Looking through films that contain gallium for a crystal with a given electron affinity

Among 10 films that contain gallium, we look for an electron affinity of 4.88 eV, give or take 0.03 eV. The candidates are calculated one after another using HSE06 in VASP. The crystal structures were relaxed beforehand with PBE. Earlier calculations give the band gap of each candidate, listed below.

```
candidate	crystal structure	film	band gap (eV)
Li2Ga2TeSe3(11-20)	–	8 Å, Te at the surface	2.13
GaAlSb2(11-20)	R3m	8.8 Å	1.32
GaInSb2(11-20)	P3m1	9.1 Å	1.47
Al3Ga2As5(11-20)	R3m	8.1 Å	1.76
AlGaPN(11-20)	P3m1	5.3 Å	1.91
Ga2In2AsP3(11-20)	R3m	8.2 Å	1.99
GaInAsP(11-20)	R3m	4.1 Å	2.50
Al2GaSb3(11-20)	P3m1	4.4 Å	1.94
Sc4Al3Ga2N9(10-10)	–	8 Å, Ga at the surface	0.91
ScAlGaN3(010)	Imm2	8.8 Å	3.19
```

We let earlier results for films that contain gallium guide the choice. In those, the ones with a larger band gap mostly have a smaller electron affinity.

The first candidate is Al3Ga2As5(11-20), with an electron affinity of 3.87 eV.

With the result below the target, the next choice is Sc4Al3Ga2N9(10-10), which has a smaller band gap of 0.91 eV. Its result is 4.88 eV.

This crystal is the one we were looking for, and the search stops here.